Selection among crystals that contain sulfur by density

Among 14 crystals that contain sulfur, one with a density of 6.1 g/cm³ is sought. The tolerance is 0.2 g/cm³. Calculations run one by one with VASP and PBE. The following table lists each candidate with its mean atomic mass.

<table>
<tr><th>candidate</th><th>mean atomic mass (u)</th></tr>
<tr><td>ZnCd2TeSeS (Pmn2_1)</td><td>88.1</td></tr>
<tr><td>CuS (P6_3/mmc)</td><td>47.8</td></tr>
<tr><td>CdHg4Se4S (Imm2)</td><td>126.3</td></tr>
<tr><td>MgZn5S6 (P3m1)</td><td>45.3</td></tr>
<tr><td>NaTaS3 (R3c)</td><td>60.0</td></tr>
<tr><td>Hg4TeSe2S (Pm)</td><td>140.0</td></tr>
<tr><td>MnHgS2 (Cm)</td><td>79.9</td></tr>
<tr><td>MgZn5TeS5 (P3m1)</td><td>53.3</td></tr>
<tr><td>Zn2Pb3SeS4 (R3m)</td><td>96.0</td></tr>
<tr><td>YCuSO (Pmm2)</td><td>50.1</td></tr>
<tr><td>KLiSO (P3m1)</td><td>23.5</td></tr>
<tr><td>CuS (NiAs type)</td><td>47.8</td></tr>
<tr><td>Cd5HgTe3S3 (P3m1)</td><td>103.5</td></tr>
<tr><td>Mg2TeS (P3m1)</td><td>52.1</td></tr>
</table>

Earlier results for crystals that contain sulfur show a trend. Those with a higher mean atomic mass mostly have a higher density. This guides the choice of candidate. The first candidate is CdHg4Se4S. Its density comes out as 7.0 g/cm³. The target is lower. Hence Zn2Pb3SeS4 is tried, whose mean atomic mass is lower at 96.0 u. Its value is 6.2 g/cm³. This is the crystal sought. The search stops after two runs.